### Films with (010) faces: screening by minimum direct gap

This entry searches 9 films with (010) faces for a minimum direct gap of 0.66 eV within 0.05 eV. Each candidate is calculated in turn with PBEsol in the unnamed plane-wave code.

For each candidate, the mean nearest-neighbour distance is known from earlier calculations:

```
candidate,crystal structure,film,mean nearest-neighbour distance (Å)
CaZrS3(010),Pnma,5.5 Å,2.4529
AlIn4Sb2P3(010),Cm,6.4 Å,2.5271
In2Ag3BiO6(010),C2/m,10.2 Å,2.0777
TlAgTe(010),Pnma,7.3 Å,2.8779
ScGe2SbTe5(010),Cm,8.9 Å,2.7795
AlGaAsP(010),Cm,11.8 Å,2.3680
KCSN(010),Pbcm,16.4 Å,1.7187
ZrTiPb2O6(010),Amm2,4.0 Å,1.9788
KInI2(010),–,"12 Å, K at the surface",3.3362
```

In earlier results for films with (010) faces, those whose mean nearest-neighbour distance is larger mostly have a smaller minimum direct gap. The selection follows this rule, restricted to films with (010) faces.

Starting with TlAgTe(010), the calculated minimum direct gap is 0.58 eV.

This is too low, so a crystal with a smaller mean nearest-neighbour distance is next: ScGe2SbTe5(010), with 2.7795 Å. It gives 0.42 eV.

ScGe2SbTe5(010) goes against the expected trend and lands further from the target. The mean nearest-neighbour distance alone does not decide, and the search goes on. The next candidate, AlIn4Sb2P3(010), has a smaller mean nearest-neighbour distance of 2.5271 Å and gives 0.64 eV.

The value lies within the tolerance, so this crystal is the answer to the search.